## Finding the biaxial strain in the (0001) plane that gives Mo4Se5S3 (P3m1) a chosen band gap

Using PBE+D3(BJ) in VASP, I searched for the biaxial strain in the (0001) plane at which Mo4Se5S3 (P3m1) has a band gap of 0.501 eV, within 0.007 eV. The answer has to come from runs at -1.6, -0.8, 0, +0.8 and +1.6 %, as I cannot run at any other setting.

I started at 0 %, which gives 0.459 eV. This is below the target. To learn which way to go, I made a second run at +1.6 % and obtained 0.362 eV.

The linear estimate from the last two runs is about -0.69 %. I used -0.8 %, the nearest setting available, and it gives 0.480 eV. A straight line through the two latest runs points to about -1.23 %. The nearest available setting is -1.6 %, where I obtained 0.501 eV. The result meets the target of 0.501 eV within the tolerance, so the search ends after four runs.